### Candidate search for a given density among crystals with the zinc-blende structure

Search among 14 crystals with the zinc-blende structure for a density of 6.042 g/cm³, within 0.300 g/cm³. Method: r2SCAN in GPAW, one candidate per run.

The table lists the mean atomic mass of each candidate, known beforehand.

\begin{tabular}{lr}
\hline
candidate & mean atomic mass (u) \\
\hline
MoC & 54.0 \\
GaP & 50.3 \\
ZnS & 48.7 \\
BN & 12.4 \\
BAs & 42.9 \\
BP & 20.9 \\
BSb & 66.3 \\
GeSn & 95.7 \\
AlAs & 51.0 \\
TaGe & 126.8 \\
WC & 97.9 \\
GaN & 41.9 \\
TlI & 165.6 \\
HfC & 95.3 \\
\hline
\end{tabular}

The choice relies on earlier results for crystals with the zinc-blende structure: where the mean atomic mass is higher, the density is mostly higher.

The search begins with TaGe, which gives 8.558 g/cm³. Above target. HfC, whose mean atomic mass is lower at 95.3 u, gives 9.922 g/cm³. HfC moves the value away from the target. The rule of thumb fails here, and mean atomic mass is not the only factor. The search continues. A candidate with a lower mean atomic mass should bring the value down. The next one is GaN, whose mean atomic mass is 41.9 u, and it gives 5.944 g/cm³. With a target of 6.042 g/cm³, this crystal meets the criterion, and no further crystals are needed.